**Searching crystals that contain germanium for a chosen mean nearest-neighbour distance**

The target is a mean nearest-neighbour distance of 2.40 Å, with a tolerance of 0.03 Å. There are 10 crystals that contain germanium to choose from. We calculate them one at a time, with SevenNet-0 in SevenNet. Each candidate has a known mean atomic mass. The following table lists them.

| candidate | mean atomic mass (u) |
|---|---|
| HfGe3F10 (Pmmm) | 42 |
| YScSiGeO7 (P1) | 32 |
| ScNi2Ge2 (I4/mmm) | 62 |
| Ti4NiPt3Ge4 (P-43m) | 94 |
| GeSnO4 (P2_1) | 43 |
| Mg4Si2GeSnN8 (P1) | 29 |
| Si5Ge2Sn (R3m) | 51 |
| Si3GeSn4 (Pm) | 79 |
| MoSiGe (I4mm) | 66 |
| MgGeN2 (Pna2_1) | 31 |

Earlier work on crystals that contain germanium gives us a hint. If the mean atomic mass is higher, the mean nearest-neighbour distance is mostly larger as well. We follow this hint when choosing.

First we calculate ScNi2Ge2. The result is 2.47 Å.

The target is lower than this. We move to a crystal with a lower mean atomic mass. That is GeSnO4, at 43 u. The result is 1.79 Å.

The result is below what we want. We turn to Si5Ge2Sn, which has a higher mean atomic mass of 51 u. Its calculation gives 2.41 Å.

Here we have found the crystal we were looking for. No more candidates need checking.